### Search among crystals that contain gallium for a crystal with a specified density

We searched 12 crystals that contain gallium for a crystal whose density equals 5.3 g/cm³ to within 0.2 g/cm³, calculating one candidate at a time with PBEsol in VASP 6.6.1. For all candidates, the mean atomic mass had been determined previously. The values are listed below.

| candidate | mean atomic mass (u) |
|---|---|
| V6GaPb (Pm-3) | 72.82 |
| Ga4C3 (R-3m) | 44.99 |
| ScAl4GaIn2O12 (P1) | 32.21 |
| MnGa3Co3Pb (R3) | 81.01 |
| Ga6As5P (P3m1) | 68.66 |
| BaAlGaBr2O3 (P-62c) | 55.23 |
| V4GaO8 (F-43m) | 30.88 |
| AlGaW4C2 (P-6m2) | 107.01 |
| Al2Ga4As5P (P3m1) | 61.54 |
| GaInSbN (P4/mmm) | 80.08 |
| Al2Ga2Bi2SbP (C2) | 95.51 |
| Ga2InBiN2 (P3m1) | 81.88 |

Candidates were selected using the trend found earlier for crystals that contain gallium: a higher mean atomic mass mostly came with a higher density. Starting with ScAl4GaIn2O12, we obtained 4.8 g/cm³. The result was too low, so a crystal with a higher mean atomic mass was chosen next: BaAlGaBr2O3, with a mean atomic mass of 55.23 u. It gave 4.9 g/cm³. Since the value fell short of the target, the next candidate had a higher mean atomic mass. This was Al2Ga4As5P (61.54 u), which gave 4.6 g/cm³. The rule of thumb failed for Al2Ga4As5P, whose result lay further from the target. The mean atomic mass alone was therefore not decisive, and the search went on. As the last result was too low, the search moved to a higher mean atomic mass and took Ga6As5P (68.66 u), giving 5.1 g/cm³. This value agreed with the target of 5.3 g/cm³ within the tolerance, and the crystal was taken as the one sought.